Which of 10 crystals of space group Pm has an effective electron mass of 0.436 mₑ, within a tolerance of 0.010 mₑ? To answer this, the effective electron mass is computed for each candidate in turn with PBEsol in ABINIT.

For each candidate the band gap is known from prior calculations, as set out below.

```
candidate	band gap (eV)
Si2Ge3SnN8	2.18
YInN2	0.97
YGa2BN4	1.37
AlGaIn2N4	0.62
Al2GaBP2N2	0.77
AlGa4In3P8	0.99
RbNa3Li4O4	2.49
AlGa2InP4	1.14
Zn3CdTe2Se2	0.55
Al4SeS3	1.66
```

Earlier results for crystals of space group Pm show that those with a larger band gap mostly have a larger effective electron mass, and this tendency guides the choice of candidates.

1. The first candidate is Si2Ge3SnN8, and its effective electron mass comes out at 0.309 mₑ.
2. This result is too low, so a crystal with a larger band gap is taken next: RbNa3Li4O4, whose band gap is 2.49 eV. It gives 0.436 mₑ.

With this value the search is complete, as this crystal meets the requirement.